The aim is to find the share of Ni replaced by Co at which Ni3Cu (R-3m) has a density of states near the Fermi level of 1.192 states/eV per atom to within 0.010 states/eV per atom. Each run is a PBE calculation in VASP. All structures were taken from an earlier relaxation with PBEsol. Calculations are available only at 0, 16.7, 66.7, 83.3 and 100 %.

We start at 100 % and obtain 0.979 states/eV per atom. Since the first run, at the extreme setting, came out too low, the search can only move in one direction. 83.3 % comes next and gives 1.024 states/eV per atom. By a linear estimate, the target lies at about 21 %. The next run uses 16.7 %, the nearest available, and gives 1.195 states/eV per atom. This meets the target within the tolerance, which ends the search.